Matching a wanted longitudinal speed of sound within crystals that contain zirconium

Among 16 crystals that contain zirconium, one with a longitudinal speed of sound of 5.38 km/s (tolerance 0.10 km/s) is sought. Each candidate is calculated separately, SevenNet-0 in SevenNet 0.13.0.

The mean atomic mass is already known for every candidate:

```
candidate	mean atomic mass (u)
Zr2SeN (R-3m)	68.9
Zr4Hf2C3N3 (C2/m)	66.7
Zr3HfMn8 (P3m1)	74.3
Zr5HfAgAu2 (Fmm2)	126.3
ZrHf2TiN4 (R3m)	69.0
ZrHf3O8 (P2/m)	62.9
ZrFe2 (cubic Laves)	67.6
Zr2HfCN2 (P-3m1)	66.8
SrZrNi2Sb2 (R3m)	90.0
ZrHf5C2 (C2)	126.0
ZrAu7Pt (Imm2)	185.0
ZrZn2 (cubic Laves)	74.0
ZrC (rock salt)	51.6
ZrTiW2Si4 (Pmm2)	77.4
Ba3Zr2O7 (I4/mmm)	58.9
Zr2HfNbO8 (C222)	48.5
```

In earlier results for crystals that contain zirconium, mean atomic mass and longitudinal speed of sound mostly move in opposite directions: a higher mean atomic mass goes with a lower longitudinal speed of sound. The next candidate is chosen on that basis.

Starting with ZrHf3O8: 6.20 km/s.

Too high, so a crystal with a higher mean atomic mass is next: ZrTiW2Si4 (mean atomic mass 77.4 u). It gives 5.43 km/s.

This crystal matches the target within the tolerance, which ends the search after two runs.